Target: a minimum direct gap of 0.73 eV for Sc2AlN3 (I4/mmm), within 0.02 eV. Setting varied: thickness of a film with (110) faces. Method: PBE in the unnamed plane-wave code. Values are available at 4.4, 6.6, 8.8 and 11 Å. Other settings have no entries.

First run: at 8.8 Å, 0.78 eV. Too high. A single run gives no direction, so we try 4.4 Å. The result is 1.12 eV. This moved away from the target. So we go the other way, to 11 Å. The result is 0.73 eV. This meets the target of 0.73 eV. The setting is 11 Å, with 0.73 eV. The search took three runs.